Task: among 8 crystals of space group Pm-3m that contain hydrogen, find one whose volume per atom is 7.4 Å³, within 0.4 Å³. Candidates are computed one after another. We use LDA in VASP.

The table below lists the known mean atomic mass of each candidate.

| candidate | mean atomic mass (u) |
|---|---|
| Na3HSe | 30 |
| Li3HSe | 20 |
| Li3TeH | 30 |
| Li3HS | 11 |
| AlH4 | 6 |
| Na3TeH | 40 |
| Na3SbH | 38 |
| Mn3SnH | 57 |

For crystals of space group Pm-3m that contain hydrogen, mean atomic masses and volumes per atom mostly rise together in earlier results. So a higher mean atomic mass points to a larger volume per atom. The choice follows this rule.

The first candidate is Li3HS. Its volume per atom comes out as 10.1 Å³. This is too high. So a crystal with a lower mean atomic mass comes next. That is AlH4, with a mean atomic mass of 6 u. It gives 7.5 Å³. This crystal meets the target of 7.4 Å³. The search stops here.